It is to be determined which of 14 crystals that contain silicon reaches a mean nearest-neighbour distance of 2.598 Å, with a tolerance of 0.020 Å. The calculations are run one candidate at a time in GPAW, with PBEsol.

Known values of mean atomic mass for all candidates are given in the following table.

| candidate | structure | mean atomic mass (u) |
|---|---|---|
| HfNbSi2 | Pmmm | 82 |
| Co3Pd2MoSi3 | Amm2 | 63 |
| FeSiGe | Fmmm | 52 |
| Si4Ge2Sn3C5 | Cm | 48 |
| Li3Os4Si3 | C2/m | 87 |
| TaSi | Cmmm | 105 |
| SiH2Se | P4/mmm | 27 |
| Si6GeSn4C | C2 | 61 |
| ZrWSi2 | Pmmm | 83 |
| CoNiSiGe | P4mm | 55 |
| HfNiSi4 | R-3m | 58 |
| Ru3Si2 | P-6m2 | 72 |
| Ti2TaWSi4 | Pmm2 | 72 |
| Pd4PtRuSi3 | Pm | 90 |

The candidates were chosen with the help of a trend seen in earlier results for crystals that contain silicon: where the mean atomic mass is higher, the mean nearest-neighbour distance is mostly larger as well. First, Si4Ge2Sn3C5 is tried, giving 2.038 Å. The value lies below the target, and a candidate with a higher mean atomic mass is taken: TaSi (105 u), which gives 2.582 Å. This crystal matches the target of 2.598 Å within the tolerance and is taken as the result of the search.